Looking among 13 crystals that contain aluminium for an electronic permittivity of 2.25 within 0.30. Electronic permittivity is calculated for one candidate at a time, with PBE in VASP.

From earlier calculations, the candidates have the following minimum direct gaps.

```
candidate	minimum direct gap (eV)
AlAsO4 (I-4)	4.25
AlGa3O6 (R3)	3.21
AlB3N4 (P-43m)	3.60
Al2B3As5 (C2)	1.62
CsAlO2 (Fd-3m)	4.28
Al2InN3 (Immm)	2.39
ScAlAs2 (P3m1)	1.64
BaHfAl2O6 (P4/mmm)	2.53
MgAl2SiO6 (P-6m2)	1.41
ZnAl2S4 (spinel)	2.52
Al5InN6 (P31m)	2.93
Al2Ga3InN6 (P-4m2)	1.37
Al3As2P (Imm2)	1.61
```

For crystals that contain aluminium, earlier results link a larger minimum direct gap mostly to a lower electronic permittivity, which guides the next choice.

1. First candidate: AlGa3O6, electronic permittivity 4.13.
2. This is too high, so a crystal with a larger minimum direct gap is taken next: AlAsO4, whose minimum direct gap is 4.25 eV. It gives 2.42.

This is the crystal sought, found after two runs.